**The lattice parameter c of NbSi2C3 (P3m1) as a function of pressure, with a search for a target value**

Using SevenNet-0 in SevenNet, I searched for the pressure that gives NbSi2C3 (P3m1) a lattice parameter c of 16.07 Å, within 0.01 Å. Runs were possible only at 0, 3, 6 and 9 GPa, so the answer is limited to these settings.

I start at 0 GPa, which gives 16.13 Å. The last result was too high. Since pressure usually shortens the lattice parameters, the target lies toward 6 GPa, and that run gave 16.01 Å.

A linear estimate gives about 3.0 GPa. The nearest setting to that is 3 GPa, where the result is 16.07 Å. This is within the tolerance, so I stopped after three runs.